**The biaxial strain in the (001) plane at which TiSi3C4 (P-4m2) reaches a target strain normal to the plane**

We ask at which biaxial strain in the (001) plane the strain normal to the plane of TiSi3C4 (P-4m2) reaches -1.48 %, within 0.20 %. We answer this with r2SCAN calculations in GPAW. Calculations are available only at -2, -1, +1 and +2 %.

The initial setting is +1 %. It yields -0.76 %. The current result is too high. It is known that a crystal that is stretched in a plane usually gets thinner across it. This points to +2 %, which yields -1.54 %. With this result inside the tolerance, the search stops.